This search looks for the pressure that gives Au (fcc) a mean nearest-neighbour distance of 2.876 Å, within 0.004 Å. All runs use PBEsol in VASP 6.6.1. Calculations can be done for 0, 4, 8 and 16 GPa and for no other settings.

Starting point: 0 GPa. Result: 2.885 Å. The result is too high. From physics, pressure usually brings the atoms closer together. That points to 4 GPa as the next setting. 4 GPa gives 2.865 Å. The search ends without a match. Settings 0 GPa and 4 GPa bracket the target of 2.876 Å. Neither is close enough. 0 GPa comes closest, with 2.885 Å. Interpolating between the two gives about 1.8 GPa.